Using r2SCAN in VASP 6.6.1, we looked for the biaxial strain in the (0001) plane at which the density of AlGa2Sb2P (P3m1) comes to 4.61 g/cm³, allowing a deviation of 0.01 g/cm³. The available runs are restricted to 0, +0.75, +1.5 and +2.25 %, and intermediate settings were not computed.

The first run, at 0 %, gives 4.66 g/cm³.

So far the result is too high. Because stretching a crystal usually lowers its density, the search continued with +1.5 % and obtained 4.56 g/cm³.

A linear estimate from the last two runs points to about +0.75 %. We used +0.75 %, as near to this as possible, and found 4.61 g/cm³.

That is close enough to the target, 4.61 g/cm³, and the search stops here after three runs.